To establish the thickness of a film with (100) faces that gives MgZn4O5 (I-4) a minimum direct gap of 1.37 eV, within 0.02 eV, a series of PBEsol calculations is run in Quantum ESPRESSO 7.5. Calculations are available only at 3.6, 7.2, 10.8 and 14.4 Å.

Initially, a run is made at 3.6 Å. It returns 1.59 eV. A value that is too high at the very edge of the range leaves only one direction open. Accordingly, 7.2 Å is tried next, with a result of 1.37 eV. This lies within the tolerance, and no further runs are required.